**A search among crystals that contain cadmium for a prescribed formation energy**

The target is a formation energy of -2.334 eV/atom ± 0.090 eV/atom. Among 13 crystals that contain cadmium, candidates are calculated one by one using SevenNet-0 (SevenNet).

From earlier calculations, the candidates have the following mean nearest-neighbour distances:

| candidate | structure | mean nearest-neighbour distance (Å) |
|---|---|---|
| Cd2SiGeAs4 | I-4 | 2.484 |
| Cd2Ge2Br3N3 | R3 | 2.228 |
| CaCdF4 | R-3m | 2.380 |
| Sc2Zn2CdO6 | R3m | 2.046 |
| Cd5Se2S3 | Cm | 2.597 |
| Sc3Cd2AgSn3 | Amm2 | 2.892 |
| CdAg | CsCl type | 2.945 |
| Mg3CdO4 | C2/m | 2.134 |
| Cd3Sb2P4 | P-43m | 2.679 |
| Al2CdS4 | I-4 | 2.316 |
| ZnCd3Se4 | P-43m | 2.577 |
| LuCdSn | half-Heusler | 2.971 |
| MgCdSeS | P3m1 | 2.559 |

Earlier results for crystals that contain cadmium show that a larger mean nearest-neighbour distance mostly accompanies a higher formation energy. This trend guides the choice of candidates. The search starts with MgCdSeS: -0.984 eV/atom. The next candidate, Mg3CdO4, has a smaller mean nearest-neighbour distance of 2.134 Å, chosen because the last result was too high. Its result is -2.253 eV/atom. With this result, the crystal matching the target of -2.334 eV/atom is found.